Worked example: choosing among films that contain molybdenum by surface energy

Which of 11 films that contain molybdenum has a surface energy of 2.18 J/m², to within 0.06 J/m²? We calculate the surface energy for one candidate at a time, using r2SCAN in the unnamed code.

Earlier calculations give the mean nearest-neighbour distance of each candidate, as listed in the table below.

```
candidate        crystal structure    film  mean nearest-neighbour distance (Å)
WMo2Si6(001)                  C222  13.2 Å                               2.5051
ZrMoN2(11-20)                P-6m2   7.4 Å                               2.1048
TaMoCN(11-20)                P-6m2   5.4 Å                               2.0975
W2MoSi4Ge2(100)               Fmm2   4.6 Å                               2.5451
TiMo2Si6(001)                 C222   6.5 Å                               2.5055
VMo4Si2Ge(101)              I4/mcm   6.5 Å                               2.5265
Ni4Mo(100)                    I4/m  11.3 Å                               2.4456
RuMo(11-20)                WC type   8.2 Å                               2.5710
Nb4WMo5(110)                P4/mmm   6.8 Å                               2.7205
NbMoN2(11-20)                P-6m2   4.3 Å                               2.0902
Ti3MoSi2C6(100)                 C2   9.7 Å                               1.8998
```

To guide the choice, we use what earlier results for films that contain molybdenum show, namely that a larger mean nearest-neighbour distance usually comes with a higher surface energy.

We start with WMo2Si6(001), for which the calculation gives 2.06 J/m². This is too low, so we turn to a crystal with a larger mean nearest-neighbour distance: RuMo(11-20), whose mean nearest-neighbour distance is 2.5710 Å. It gives 2.73 J/m². A linear estimate from the last two points places the target at a mean nearest-neighbour distance of roughly 2.5169 Å. We therefore take VMo4Si2Ge(101) (2.5265 Å), the nearest of those left, and obtain 2.24 J/m². This crystal is therefore the one we were looking for.